Search for a target density among crystals that contain nitrogen

The density of 11 crystals that contain nitrogen is calculated one candidate after another with PET-MAD-S 1.6+D3(BJ) in UPET, until one is within 0.100 g/cm³ of 3.289 g/cm³.

The following table gives the known mean atomic mass of every candidate.

<table>
<tr><th>candidate</th><th>structure</th><th>mean atomic mass (u)</th></tr>
<tr><td>MgSiN2</td><td>Pna2_1</td><td>20.1</td></tr>
<tr><td>Zr3N4</td><td>I-43d</td><td>47.1</td></tr>
<tr><td>GaIn5N6</td><td>P31m</td><td>60.7</td></tr>
<tr><td>AlB7N8</td><td>Cm</td><td>13.4</td></tr>
<tr><td>GaIn4N5</td><td>R3m</td><td>59.9</td></tr>
<tr><td>AlN</td><td>wurtzite</td><td>20.5</td></tr>
<tr><td>Si3Sn3N8</td><td>P-6</td><td>39.5</td></tr>
<tr><td>Al2In2AsN3</td><td>Cm</td><td>50.1</td></tr>
<tr><td>Ba3SrH6Se12N2</td><td>P-6</td><td>61.7</td></tr>
<tr><td>NbN</td><td>I4_1md</td><td>53.5</td></tr>
<tr><td>YScAlN3</td><td>P3m1</td><td>33.8</td></tr>
</table>

For crystals that contain nitrogen, earlier results indicate that the density is mostly higher when the mean atomic mass is higher. This rule guided the next choice.

1. The first candidate is MgSiN2, with a density of 3.184 g/cm³.
2. The result is too low, so a crystal with a higher mean atomic mass is chosen next: AlN, with 20.5 u. It gives 3.304 g/cm³.

Since the result agrees with 3.289 g/cm³, this crystal is the one that was looked for.